**Finding a crystal with a given transverse speed of sound among crystals that contain tellurium**

Take 13 crystals that contain tellurium. We look for a transverse speed of sound of 2.35 km/s, with a tolerance of 0.04 km/s. We calculate one crystal after another with MACE-MPA-0 in MACE. From earlier calculations, we already know the volume per atom of each candidate. Here they are.

| candidate | structure | volume per atom (Å³) |
|---|---|---|
| Mg3Te2Se | P3m1 | 31.791 |
| BeSnTeC | I2_12_12_1 | 19.195 |
| GeTe | rock salt | 27.120 |
| Sb4Te3Se3 | C2/m | 31.938 |
| ZnTe | zinc blende | 29.864 |
| BaSrZnTeO6 | F-43m | 13.716 |
| Zn6TeSe4S | P3m1 | 24.125 |
| PdPt3Te3Se5 | R3 | 21.806 |
| Ni2CuTeO6 | R3 | 10.822 |
| Pt3SnTe8 | P-3m1 | 27.032 |
| Mg8TeSeS6 | Pm | 25.045 |
| Zn2Hg3Te5 | Imm2 | 33.951 |
| Cd4Te2SeS | Pm | 32.118 |

Among crystals that contain tellurium, earlier results link the two properties. A larger volume per atom mostly comes with a lower transverse speed of sound. That guides the next choice.

1. Take PdPt3Te3Se5 first. It gives 1.74 km/s.
2. The result is too low, so the next volume per atom should be smaller. Ni2CuTeO6 has 10.822 Å³. It gives 2.36 km/s.

This is close enough to 2.35 km/s. So this crystal is the one we wanted.